The volume per atom of GeSnO4 (P2_1/c) depends on the biaxial strain in the (001) plane. We look for the biaxial strain in the (001) plane at which it equals 10.77 Å³, within 0.01 Å³. All runs use PET-MAD-S 1.6 in UPET 0.3.1. The allowed settings are -0.5, 0, +0.5 and +1 %, and no others.

The first run is at 0 %. It gives 10.64 Å³. Physics helps here: stretching a crystal usually gives it more volume. The current value is too low. So we move to +0.5 %. Its result is 10.70 Å³. The linear estimate is +1.08 %. Of the available settings, +1 % is nearest. It yields 10.77 Å³. That is close enough to 10.77 Å³. No further run is needed.